## BeO (wurtzite): adjusting strain along [11-20] under uniaxial stress to reach a chosen minimum direct gap

We want to find the strain along [11-20] under uniaxial stress at which the minimum direct gap of BeO (wurtzite) reaches 7.43 eV, within 0.01 eV. To answer this, we run calculations with PBE in SIESTA 5.4.2. The calculations are possible at 0, +1, +2 and +3 % and at no other setting.

The first run, at 0 %, gives 7.50 eV. I start at one end of the range, and the result is too high. This leaves settings on one side only. With +2 %, the value becomes 7.36 eV. From a linear estimate based on the last two runs, we expect the target near +1.0 %. We run at +1 %, the closest available setting, and obtain 7.43 eV. The search stops here, with three runs in total, because this value matches 7.43 eV closely enough.